# A crystal with a target band gap among crystals that contain aluminium

I searched 12 crystals that contain aluminium for a band gap of 1.18 eV, with a tolerance of 0.20 eV, calculating one candidate at a time with HSE06@PBE in GPAW. The crystal structures come from a prior LDA relaxation.

For each candidate I already had the mean atomic mass, shown in this table.

| candidate | structure | mean atomic mass (u) |
|---|---|---|
| Al6SbAs5 | P3m1 | 55 |
| LiAlO2 | R-3m | 16 |
| Al5As4P | I-4 | 47 |
| Al4Cd2Se3S5 | Cm | 52 |
| Al2GaInSe6 | R3 | 71 |
| AlGaInAs3 | Cm | 73 |
| TaAlPb2O6 | P4/mmm | 72 |
| Al2GaAsP2 | P3m1 | 43 |
| LaYAl2O6 | P-3m1 | 38 |
| GaAlSb2 | P3m1 | 85 |
| AlGaO3 | C2/m | 29 |
| Al2Ga3As3P2 | Cm | 55 |

In earlier results for crystals that contain aluminium, the ones with a higher mean atomic mass mostly had a smaller band gap, which is what I used here.

I started with Al5As4P, which gives 2.10 eV. With the value too high, the next candidate is Al6SbAs5, with a higher mean atomic mass (55 u). It yields 1.09 eV. That matches 1.18 eV, so this is the crystal I was after, found in two runs.